From 11 elemental crystals, a crystal with a transverse speed of sound of 2.6 km/s, within 0.1 km/s, is to be found. Candidates are calculated singly with r2SCAN+rVV10 in VASP. The table below lists the mean nearest-neighbour distance of every candidate, as obtained in earlier calculations.

```
candidate  structure  mean nearest-neighbour distance (Å)
As             Pm-3m                               2.7018
Si          P6_3/mmc                               2.3472
Si           diamond                               2.3518
Ta               bcc                               2.8597
Cu               fcc                               2.5228
Ge           diamond                               2.4543
Os               hcp                               2.6751
Ni               hcp                               2.4383
Pt               fcc                               2.7816
Al               hcp                               2.8179
Rh               fcc                               2.6833
```

Among elemental crystals, a larger mean nearest-neighbour distance has mostly been found together with a lower transverse speed of sound in earlier calculations, and the search is guided accordingly.

The first candidate is Si (diamond), with a transverse speed of sound of 5.4 km/s. Since the value is too high, Pt is calculated next for its larger mean nearest-neighbour distance of 2.7816 Å. The result is 1.6 km/s. A straight line through the last two results puts the target at a mean nearest-neighbour distance of about 2.6685 Å. Os comes nearest among those left (2.6751 Å) and gives 3.5 km/s. A linear estimate from the last two results places the target near a mean nearest-neighbour distance of 2.7255 Å. The closest remaining candidate, As at 2.7018 Å, yields 2.7 km/s. With four runs made in total, this crystal is identified as the one sought.